Finding a target minimum direct gap within crystals that contain molybdenum

Among 9 crystals that contain molybdenum, we look for a minimum direct gap of 0.99 eV, allowing a tolerance of 0.02 eV. The minimum direct gap is computed with SCAN in VASP 6.6.1, one candidate at a time. Relaxation of the crystal structures had been carried out earlier, with r2SCAN+rVV10.

The mean atomic mass of each candidate is already known and is listed below.

| candidate | mean atomic mass (u) |
|---|---|
| WMo3Te8 (Imm2) | 124 |
| MoTe2 (P6_3/mmc) | 117 |
| Mo4Te4Se3S (Cm) | 97 |
| WMoTe4 (P-6m2) | 132 |
| W2Mo2Te5Se2S (Cm) | 116 |
| WMoS4 (P-6m2) | 68 |
| ZnMoO4 (I4_1/a) | 38 |
| WMoSe4 (P-6m2) | 99 |
| WMo3Te5S3 (Cm) | 100 |

The choice of the next candidate follows a tendency seen in earlier results for crystals that contain molybdenum, where a higher mean atomic mass mostly goes with a smaller minimum direct gap. Starting with WMoSe4, we obtain a minimum direct gap of 1.34 eV. This is too high, so a crystal with a higher mean atomic mass comes next: WMoTe4, whose mean atomic mass is 132 u. It gives 0.98 eV. This value agrees with the target of 0.99 eV within the tolerance, so this crystal is the one looked for.